### Which of the crystals that contain cobalt has the wanted density of states near the Fermi level

Which of 12 crystals that contain cobalt has a density of states near the Fermi level of 0.489 states/eV per atom, within 0.040 states/eV per atom? We calculated the density of states near the Fermi level one candidate at a time with optB88-vdW in SIESTA 5.4.2.

Earlier calculations provide the mean nearest-neighbour distance for the candidates, as summarised in the table.

\begin{tabular}{lrr}
\hline
candidate & structure & mean nearest-neighbour distance (Å) \\
\hline
CoPt3 & Cu3Au type & 2.752 \\
Ti3Co3SiGe2 & P-6 & 2.425 \\
FeCoO4 & P2/m & 1.880 \\
Co2SeSO & P-6m2 & 2.205 \\
CoNiSi4 & P4/mmm & 2.343 \\
TiCo & CsCl type & 2.570 \\
CoAg2Au & Pmm2 & 2.801 \\
TiMnCo2 & Heusler & 2.523 \\
Co2NiSi6 & I4/mmm & 2.333 \\
Y2CoAg & P4/mmm & 2.952 \\
SrCo2Ge2 & I4/mmm & 2.530 \\
CoNiPt2 & Cm & 2.583 \\
\hline
\end{tabular}

In earlier results for crystals that contain cobalt, the density of states near the Fermi level was mostly higher where the mean nearest-neighbour distance was larger. The search uses this as a guide.

A first calculation for CoAg2Au yields a density of states near the Fermi level of 1.020 states/eV per atom.

Since the result is too high, we chose CoNiSi4, whose mean nearest-neighbour distance is smaller at 2.343 Å, and obtained 0.208 states/eV per atom.

The last two results, taken on a straight line, call for a mean nearest-neighbour distance near 2.501 Å, and the best match remaining, TiMnCo2 with 2.523 Å, gives 0.492 states/eV per atom.

The target, 0.489 states/eV per atom, is thus matched within the tolerance, and the search ends with this crystal after three runs.